# Selecting from crystals of three elements by maximum zone-centre phonon frequency without LO shift

There are 10 crystals of three elements to choose from. The aim is a maximum zone-centre phonon frequency without LO shift of 378.37 cm⁻¹, within 20.00 cm⁻¹. Candidates are calculated one after the other with MACE-MPA-0+D3(BJ) in MACE.

For each candidate, the volume per atom has already been calculated. We collect these values here.

| candidate | volume per atom (Å³) |
|---|---|
| Cs3AgO (P6_3/mmc) | 37.833 |
| Al5SbAs4 (R3m) | 23.750 |
| GaIn3P4 (P-43m) | 24.473 |
| Mg3BeO4 (P3m1) | 10.789 |
| GaCuI4 (P2/m) | 30.296 |
| ZrTiS4 (P-3m1) | 20.644 |
| LiPSe2 (Cm) | 19.186 |
| Cd2PbI6 (R3m) | 37.088 |
| MgSn3O4 (Pmm2) | 17.730 |
| LuGaO3 (R32) | 11.612 |

The choice is guided by a trend. For crystals of three elements, those with a larger volume per atom mostly show a lower maximum zone-centre phonon frequency without LO shift. The search starts with GaCuI4, which gives 176.03 cm⁻¹. The value is too low. A smaller volume per atom is called for, so Al5SbAs4 comes next (23.750 Å³). The result is 374.97 cm⁻¹. This is the crystal we were looking for.